Screening sheets that contain selenium for a target interlayer binding energy

Which of 11 sheets that contain selenium has an interlayer binding energy of 0.2323 J/m², within 0.0060 J/m²? We calculated the interlayer binding energy with rev-vdW-DF2 in Quantum ESPRESSO, one candidate at a time.

Earlier calculations provide the layer spacing for all candidates, as summarised below.

| candidate | form | layer spacing (Å) |
|---|---|---|
| SnSeS | parallel, Se over Sn | 6.1955 |
| In2SeS | parallel, S over Se | 9.0375 |
| MoSe2 | turned 180°, Se over a hollow | 6.6347 |
| WSe2 | parallel, Se over a hollow | 6.5903 |
| HgGeSe2 | parallel, Se over Se | 8.3736 |
| GeSe | turned 180°, Ge over a hollow | 4.5316 |
| GaSe | parallel, Se over Se | 8.6872 |
| PbSe | parallel, Pb over Se | 5.3277 |
| GaInSe2 | parallel, Se over Se | 8.9437 |
| MoTeSe | turned 180°, Te over Se | 7.4248 |
| MoSeS | turned 180°, S over Se | 6.9195 |

The choice of candidates was guided by earlier results for sheets that contain selenium, in which a larger layer spacing mostly goes with a lower interlayer binding energy.

The first candidate, In2SeS, gives an interlayer binding energy of 0.1518 J/m².

As the result falls short of the target, we turned to a crystal with a smaller layer spacing, namely MoSeS (6.9195 Å), which yields 0.2388 J/m².

Fitting a straight line to the last two points, the target corresponds to a layer spacing near 7.0777 Å. MoTeSe, at 7.4248 Å, is the nearest candidate left and yields 0.2309 J/m².

With the tolerance met, this crystal is identified as the one sought.